**The maximum gap near the Fermi level across point defects in crystals that contain phosphorus and the choice of a candidate**

In this protocol the maximum gap near the Fermi level of 8 point defects in crystals that contain phosphorus is calculated one crystal after the other with PBEsol in SIESTA 5.4.2 until one of them reaches 0.365 eV within 0.030 eV.

The starting point is the change in volume per atom of the candidates, taken from earlier calculations and given in the following table.

```
candidate  crystal structure                      defect  change in volume (%)
Al2B3PN4                Imm2                    16.7% Si                   4.2
Ga3InP4                P-43m                    6.25% Si                   0.4
SrLiIn3P4              P-43m                    8.33% Cd                  −0.1
LiMgP                  P-62m                    16.7% Te                   6.6
Cu3PSe4               Pmn2_1  Si-doped, cell of 32 atoms                   0.0
CdP2                  Pna2_1                      25% Au                  −3.5
Cs2P3                   Fmmm   K-doped, cell of 30 atoms                  −1.1
GaInP2                  P3m1  Cd-doped, cell of 36 atoms                   0.8
```

The choice of candidate follows a trend seen in earlier results for point defects in crystals that contain phosphorus: where the change in volume per atom is larger, the maximum gap near the Fermi level is mostly smaller.

The first candidate is Ga3InP4 with 6.25% Si, for which the maximum gap near the Fermi level comes out as 1.014 eV.

The result is above the target, so we continue with LiMgP with 16.7% Te, a candidate with a larger change in volume per atom (6.6 %), and obtain 0.281 eV.

This is too low, so the next candidate should have a smaller change in volume per atom. We choose Al2B3PN4 with 16.7% Si, whose change in volume per atom is 4.2 %, and obtain 0.371 eV.

This lies within the tolerance around the target of 0.365 eV, so this crystal is the one sought, found after three runs.